**Which of the crystals of space group Pm has the wanted formation energy**

The search covers 11 crystals of space group Pm and seeks a formation energy of −1.257 eV/atom, within 0.100 eV/atom. Each step is one SevenNet-0 calculation in SevenNet.

Known beforehand is the mean atomic mass of every candidate:

\begin{tabular}{lr}
\hline
candidate & mean atomic mass (u) \\
\hline
Si5Ge8Sn6C & 72.3 \\
ZrTi2NiSi4 & 44.7 \\
KScHfSnO6 & 47.7 \\
V4CoNiPt2 & 88.9 \\
Mg3Zn2CdTe6 & 90.1 \\
NiPt2IrSi4 & 94.2 \\
ZrHfSi2O8 & 37.8 \\
HfSi2GeO8 & 36.3 \\
AlGaSbAs & 73.3 \\
Co6Pd3Ir & 86.5 \\
Ti3Nb2Cr3N8 & 37.3 \\
\hline
\end{tabular}

The choice uses a trend from earlier results for crystals of space group Pm: where the mean atomic mass is higher, the formation energy is mostly higher. The first candidate is Si5Ge8Sn6C. Its formation energy comes out as 0.209 eV/atom. The value exceeds the target, so the choice moves to a lower mean atomic mass. ZrHfSi2O8 (37.8 u) gives −2.970 eV/atom. Too low, so next a crystal with a higher mean atomic mass: KScHfSnO6, at 47.7 u. It gives −2.590 eV/atom. All three runs are done, and none gives the wanted crystal. By the search rule and the results, its mean atomic mass should be between 47.7 u and 72.3 u, but no untried candidate falls there. The closest result was −2.590 eV/atom, for KScHfSnO6.